To find which of 11 crystals of space group Pm-3m came to a Debye temperature of 422 K, within 20 K, candidates were calculated singly in VASP 6.6.1 with PBE. Values of mean nearest-neighbour distance from earlier calculations were available for all candidates and are given below.

| candidate | mean nearest-neighbour distance (Å) |
|---|---|
| BaSr3S4 | 3.09 |
| Sc3GaN4 | 2.24 |
| ZnNi3C | 2.04 |
| Li8Se3S | 2.54 |
| Mg3ZnSe4 | 2.74 |
| HfTa3C4 | 2.26 |
| Zr4CN3 | 2.31 |
| AlNi3C | 2.04 |
| NaLi3Br4 | 2.83 |
| Ti4CN3 | 2.13 |
| Hf4CN3 | 2.28 |

In earlier results for crystals of space group Pm-3m, those with a larger mean nearest-neighbour distance tended to have a lower Debye temperature. Candidates were chosen with this in mind.

The search began with BaSr3S4, which gave 302 K.

The value lay below the target, so NaLi3Br4, with a smaller mean nearest-neighbour distance (2.83 Å), followed. It gave 244 K.

For NaLi3Br4, the result departed from the target in spite of its mean nearest-neighbour distance, so the rule of thumb did not fully hold. To raise the value, Li8Se3S was calculated next, its mean nearest-neighbour distance being 2.54 Å and thus smaller. The result was 416 K.

The crystal therefore met the requirement, and the search stopped here.